At what pressure does the lattice parameter c of ZnCdSn2O4 (Imm2) come to 8.017 Å, within a tolerance of 0.070 Å? This is settled by calculations at the rev-vdW-DF2 level in VASP. Calculations are, however, available only at 0, 1.5, 3 and 6 GPa, so the answer must be drawn from these settings alone.

Starting at 0 GPa, one obtains 8.774 Å. It is known that pressure usually shortens the lattice parameters. As the result obtained so far is too high, the search moves accordingly to 3 GPa, where the value is 8.150 Å. Since the previous step fell short, the setting is advanced to 6 GPa, where the result is 7.797 Å. Thus no available setting reproduces the target of 8.017 Å to within the tolerance. It lies between the values obtained for the adjacent settings 3 GPa and 6 GPa. The closer is 3 GPa, with 8.150 Å, and interpolating in a straight line between the two gives about 4.1 GPa.